# Strain along a shortest lattice vector under uniaxial stress needed for a given ionisation energy in WMo3S8 (single layer)

Which strain along a shortest lattice vector under uniaxial stress gives WMo3S8 (single layer) an ionisation energy of 5.74 eV, within 0.01 eV? Runs with PBE in VASP 6.6.1 settle it. All geometries come from an earlier relaxation with r2SCAN. The search is limited to 0, +1.5, +3 and +4.5 %, as runs at other settings are not possible.

First run: 0 %, result 5.85 eV. Starting at the extreme setting left a value that is too high. Every remaining setting lies on one side. The next run uses +1.5 % and gives 5.81 eV. The last two results, joined by a straight line, hit the target at about +4.1 %. A run at +4.5 %, the nearest setting, gives 5.74 eV. This meets the target of 5.74 eV within the tolerance, and the search ends after three runs.